The maximum gap near the Fermi level of CuBSe2 (I-42d) is to be brought to 1.22 eV, within 0.07 eV, by choice of the share of Se replaced by Bi. Runs at several settings are calculated with PBEsol in the unnamed code. Runs can be performed at the following settings only: 0, 5, 12.5 and 25 %.

First, 12.5 % is tried. This gives 0.81 eV.

Too low a value is found, but one run does not show the direction. A second run at 0 % gives 1.35 eV.

The linear estimate from the last two runs is about 3.0 %. At 5 %, the closest setting available, 1.01 eV is obtained.

No available setting gives a result within the tolerance. The target of 1.22 eV lies between the results for the neighbouring settings 0 % and 5 %, but neither result is close enough. The closest is 0 %, with 1.35 eV. A straight line between the two results reaches 1.22 eV at about 1.9 %.